I looked for the biaxial strain in the (001) plane that brings the density of ScN (rock salt) to 4.42 g/cm³, within 0.01 g/cm³, using CHGNet 0.3.0 in the chgnet package. We can only run at -3.6, -2.4, -1.2 and 0 %, which means the closest match among those is the best we can report.

The first run, at -1.2 %, gives 4.29 g/cm³. The value so far is too low. Since stretching a crystal usually lowers its density, the next setting to try is -2.4 %, which gave 4.36 g/cm³. From the last two runs, a linear estimate gives about -3.4 %. The next run is at -3.6 %, the closest setting available, and it gives 4.42 g/cm³. That sits within the tolerance of the target, so no further runs are needed. Total: three runs.